### Finding the share of Se replaced by S that gives BiSbTeSe2 (R3m) a chosen band gap

At which share of Se replaced by S does the band gap of BiSbTeSe2 (R3m) come to 1.15 eV, within 0.01 eV? We determine this with HSE06@PBE in GPAW 26.7.0. We use crystal structures that were relaxed beforehand with PBE+D3(BJ). The available settings are 0, 25, 50, 75 and 100 %, and no others.

The first run, at 0 %, gives 0.73 eV. A first result below the target at the outermost setting leaves only one direction open. The search therefore turns to 50 % and finds 1.15 eV. The value falls within the tolerance, and the search concludes here.